### Searching crystals of space group Pmn2_1 that contain fluorine for a given formation energy

The aim is to find, among 10 crystals of space group Pmn2_1 that contain fluorine, a crystal whose formation energy is -1.543 eV/atom to within 0.080 eV/atom. Candidates were calculated one after another using rev-vdW-DF2 in Quantum ESPRESSO. The table below lists the mean atomic mass of each candidate, which is already known.

| candidate | mean atomic mass (u) |
|---|---|
| SiSnSe2F2 | 57 |
| SiSnTe2F2 | 73 |
| MgGeF4 | 29 |
| Sn2NF | 68 |
| Sn2AsF | 83 |
| Sn2PF | 72 |
| SrSiS2F2 | 36 |
| SiPbS2F2 | 56 |
| MgPbF4 | 51 |
| Ge2NF | 45 |

Earlier results for crystals of space group Pmn2_1 that contain fluorine show that those with a higher mean atomic mass mostly have a higher formation energy. This tendency guides the choice of the next candidate. Starting with Sn2AsF, the result is -0.821 eV/atom. The value lies above the target. Sn2NF, whose mean atomic mass is lower at 68 u, is therefore calculated next and gives -0.759 eV/atom. With Sn2NF, the result departed from the target despite the rule of thumb. Other factors besides the mean atomic mass evidently play a part, and the search goes on. The next candidate is MgPbF4, selected for its lower mean atomic mass of 51 u, since the previous value was too high. Its result is -2.911 eV/atom. The last two results define a straight line. It reaches the target at a mean atomic mass of about 62 u. Among those left, SiSnSe2F2 is closest, at 57 u, and gives -1.313 eV/atom. Linear estimate from the last two results: a mean atomic mass of about 56 u. The closest remaining candidate is SiPbS2F2, at 56 u. It gives -1.530 eV/atom. The result falls within the tolerance, so this crystal is the one that was looked for, and the search ends after five runs.